Here I try to find, out of 11 crystals that contain tellurium, one whose band gap is 2.105 eV within 0.070 eV. Each candidate is calculated separately with optPBE-vdW in VASP. Earlier calculations provide the formation energy for each candidate, as follows.

| candidate | structure | formation energy (eV/atom) |
|---|---|---|
| ScGe2BiTe5 | R3m | -0.44 |
| Ga3AgAs2Te2 | P-4m2 | -0.27 |
| AgBi3As2Te2 | P-4m2 | 0.10 |
| Si2TeS3 | Cm | -0.55 |
| NaAlTe2 | I-42d | -0.73 |
| In2TeS2 | I4_1md | -0.54 |
| SiTeS | Ima2 | -0.35 |
| SiTe2 | Ibam | 0.00 |
| Zn2AlAgTe4 | I-42m | -0.42 |
| ZnAg2GeTe4 | I-4 | -0.16 |
| Ga3InTe2S4 | Cm | -0.63 |

For crystals that contain tellurium, a higher formation energy has mostly gone with a smaller band gap in earlier results, and this guided my choice. For Ga3InTe2S4, the first candidate, I get 1.756 eV. The last result falls short, so I turn to NaAlTe2, whose formation energy of -0.73 eV/atom is lower. This gives 2.145 eV. So this crystal is the one I was looking for, found after two runs.